For MgZnSeS (P3m1), the question is which share of Mg replaced by Cd gives a mean nearest-neighbour distance of 2.4738 Å within 0.0020 Å. It is answered with PBE calculations, run in the unnamed code. The choice is limited to 0, 33.3, 66.7 and 100 %, since these are the only settings at which runs can be made.

The search starts at 33.3 %, with a result of 2.4630 Å. This lies below the target. To see which way the value moves, a second run is made at 100 %, which gives 2.4849 Å. A linear estimate from the last two results places the target near 66 %, so the next run is at 66.7 %, the closest setting. It gives 2.4738 Å. Since this falls within the tolerance, the search is complete after three runs.